For BN (P6_3/mmc), the aim is to locate the strain along [0001] under uniaxial stress at which the minimum direct gap equals 3.335 eV within 0.005 eV. The runs below were done with LDA in GPAW 26.7.0. For this question the available runs cover -2.4, -1.6, -0.8 and 0 % only.

A first calculation at 0 % returns 3.403 eV.

Too high at the extreme setting, so the next run moves inward. At −0.8 % the result is 3.367 eV.

A straight line through the last two runs reaches the target at about −1.51 %. The nearest available setting is −1.6 %, which gives 3.337 eV.

With this the result falls inside the tolerance, so no further runs are needed.